The task is to find the strain along [001] under uniaxial stress at which YN (rock salt) has a volume per atom of 14.31 Å³, within 0.01 Å³, using PET-OMAD-S in UPET. Calculations are available only at -1, 0, +1 and +2 %.

The first result, at +1 %, is 14.40 Å³. So far the result is too high, and stretching a crystal usually gives it more volume. The search therefore continues with -1 %, giving 14.21 Å³.

A linear estimate from the last two runs puts the target near +0.1 %. The closest available setting is 0 %, which gives 14.30 Å³. This meets the target of 14.31 Å³ within the tolerance after three runs.